The question in this section is which of 13 crystals that contain selenium has a mean nearest-neighbour distance of 2.684 Å, to within 0.020 Å. The mean nearest-neighbour distance was calculated one candidate at a time with r2SCAN+rVV10 in VASP.

For each candidate, the known mean atomic mass is shown in the table below.

```
candidate,mean atomic mass (u)
SbAsTe2Se (R3m),106.17
VSe2 (P6_3/mmc),69.63
CdSe (wurtzite),95.69
Bi2Se2S (R-3m),121.59
Ti4Te7Se (P3m1),96.97
SnSe (P4/nmm),98.84
SnSe2 (P6_3mc),92.22
Ti2MoSn2Se10 (C2),81.25
GeSb2Te3Se (Pm),111.13
ZrWSe4 (P2/m),98.49
NbWSe2S2 (P3m1),83.13
Pb2SeS (Amm2),131.36
ReW2MoSe8 (Pmm2),106.80
```

For crystals that contain selenium, earlier results suggest that a higher mean atomic mass usually goes with a larger mean nearest-neighbour distance. This trend helped to decide which candidate to try next.

The first candidate is GeSb2Te3Se, and its mean nearest-neighbour distance comes out as 2.899 Å.

The value is above the target, so the next candidate has a lower mean atomic mass. This is SnSe2 (92.22 u), which gives 2.713 Å.

The last two results give a linear estimate of about 89.27 u for the mean atomic mass. Among those left, NbWSe2S2 comes nearest at 83.13 u, and its result is 2.487 Å.

The closest result obtained was 2.713 Å, for SnSe2. According to the trend in the results and the guiding rule, a mean atomic mass between 83.13 u and 92.22 u would be needed, but no candidate left to try had a value in that range, and so the search was brought to an end at this point.